Which biaxial strain in the (001) plane gives BP (zinc blende) a density of 2.90 g/cm³, within 0.01 g/cm³, is the question here, and calculations with PET-OMat-S in UPET settle it. We restrict the runs to -2.4, -1.2, 0, +1.2 and +2.4 %, and no intermediate settings are computed.

At 0 %, the first calculation yields 2.95 g/cm³.

The search now has a value that is too high. Because stretching a crystal usually lowers its density, it turns to +2.4 %, and this run produces 2.85 g/cm³.

A linear estimate places the target at about +1.2 %. Taking the nearest available setting, +1.2 %, we obtain 2.90 g/cm³.

The value now falls within the tolerance, which ends the search after three runs.